At what shear strain between [100] and [010] does the mean nearest-neighbour distance of YSc2InN4 (P2/m) come to 2.296 Å (within 0.001 Å)? To find out, we ran PET-OMat-S calculations in UPET. Only a fixed set of settings is available for runs, namely 0, +1.5, +3 and +4.5 %.

At +3 %, the first calculation gives 2.287 Å. The value is too low, but one run does not show the direction. We try +4.5 % next and get 2.279 Å.

The last two runs, joined by a straight line, point to about +1.3 %. So we take +1.5 %, the closest available setting, which gives 2.293 Å. We are closer but not yet there, so the next run goes further, to 0 %. It gives 2.296 Å. This falls inside the tolerance, so the search is finished.